**Adjustment of the volume per atom of Mg3Zn4CdO8 (Pm) through the biaxial strain in the (001) plane**

For Mg3Zn4CdO8 (Pm), the biaxial strain in the (001) plane is sought at which a volume per atom of 12.80 Å³ is obtained, with a tolerance of 0.02 Å³. All runs were carried out with PBE in VASP. Runs can be carried out at -1.2, 0, +1.2 and +2.4 % and at no other settings.

At +1.2 %, a value of 12.96 Å³ is obtained. The last value was found to be too high. This points to the side of -1.2 %, because stretching a crystal usually gives it more volume, and a value of 12.67 Å³ was obtained with that setting. The straight line through the two latest values crosses the target at roughly -0.1 %. Accordingly, 0 % is chosen as the nearest available setting, and 12.81 Å³ is obtained. The result therefore agrees with the target of 12.80 Å³ within the tolerance, so no further runs were made. In total, three runs were required.